Locating the biaxial strain in the (001) plane at which K2Te3 (Pnma) reaches a set mean nearest-neighbour distance

The task is to find the biaxial strain in the (001) plane that puts the mean nearest-neighbour distance of K2Te3 (Pnma) at 3.1067 Å, with a tolerance of 0.0020 Å. We calculate with PBEsol, using VASP 6.6.1. The available settings are 0, +0.75, +1.5 and +2.25 %. There are no runs at any other setting.

First run, at +2.25 %: 3.1424 Å. The value so far is too high. Since stretching a crystal usually moves its atoms apart, the next setting to try is +1.5 %, on the side that this points to. It gives 3.1301 Å.

A linear estimate from the last two runs gives about +0.07 %. The closest available setting is 0 %, and it gives 3.1078 Å. That is close enough to 3.1067 Å, within the tolerance, so the search ends after three runs.

The table lists every run described above, in the order in which they were made.

```
strain (%)  mean nearest-neighbour distance (Å)
2.25                                     3.1424
1.5                                      3.1301
0                                        3.1078
```